# Finding the biaxial strain in the (0001) plane that gives AlBN2 (P3m1) a target band gap

At which biaxial strain in the (0001) plane does the band gap of AlBN2 (P3m1) reach 3.416 eV, within 0.030 eV? Calculations with PBEsol in VASP 6.6.1 answer this. Calculations are available only at the following settings: -3, -2, -1 and 0 %.

The search begins at -3 %, with a result of 3.208 eV. The opening run took the outermost setting and fell short of the target. This leaves a single direction open. Moving to -2 % gives 3.432 eV. That falls within the tolerance, which ends the search. It took two runs in total. An interpolation between the runs gives about -2.07 % for exactly 3.416 eV.